## Search of crystals that contain barium for a given formation energy

Target: a formation energy of -2.300 eV/atom within 0.070 eV/atom, among 13 crystals that contain barium. Each candidate is calculated in turn with HSE06 in VASP.

The table lists the volume per atom of each candidate, as obtained in earlier calculations.

| candidate | structure | volume per atom (Å³) |
|---|---|---|
| Ba2HfTiO6 | Fm-3m | 13.423 |
| Ba2TaBiO6 | C2/m | 15.679 |
| Ba4BiPSe | I4mm | 43.875 |
| BaS2 | Immm | 30.480 |
| BaZnO2 | R-3m | 22.320 |
| Ba4ClF7 | Pm | 21.074 |
| BaLi2O2 | I4_1/amd | 15.729 |
| Ba3PbO4 | Amm2 | 20.523 |
| Ba2TaAsO6 | Fm-3m | 14.142 |
| BaCaScNbO6 | R3 | 13.246 |
| BaTiS3 | P4mm | 22.333 |
| Ba2TiSnO6 | Fm-3m | 13.279 |
| Ba4BiPO | I4mm | 34.933 |

For crystals that contain barium, earlier results link a larger volume per atom mostly to a higher formation energy. The search uses this to choose candidates.

The search starts with Ba2HfTiO6, whose formation energy comes out as -3.417 eV/atom.

This is too low, so a crystal with a larger volume per atom comes next: BaS2, with 30.480 Å³. It gives -1.557 eV/atom.

A straight line through the last two results puts the target at a volume per atom of about 23.666 Å³. Of those left, BaTiS3 comes nearest (22.333 Å³) and gives -1.778 eV/atom.

This is too high, so a crystal with a smaller volume per atom comes next: Ba2TaBiO6, with 15.679 Å³. It gives -2.623 eV/atom.

By a straight line through the last two results, the target lies at a volume per atom of about 18.222 Å³. Ba3PbO4 (20.523 Å³) is nearest and yields -2.254 eV/atom.

The result is within the tolerance, and this crystal is the one sought.